I looked for the share of Ru replaced by Ni at which the volume per atom of GaRu (CsCl type) reaches 12.482 Å³, within 0.080 Å³, by calculating it with PBEsol in VASP 6.6.1. Only 0, 33.3, 66.7 and 100 % can be used as settings.

At 0 %, the first calculation yields 13.368 Å³.

First run: an extreme setting, and the value is too high. There is nothing further out in that direction, so the search moves the other way. 66.7 % gives 12.458 Å³.

This is within the tolerance of the target, so I stopped the search here.

Interpolated between the calculated points, the setting for exactly 12.482 Å³ is roughly 64.9 %.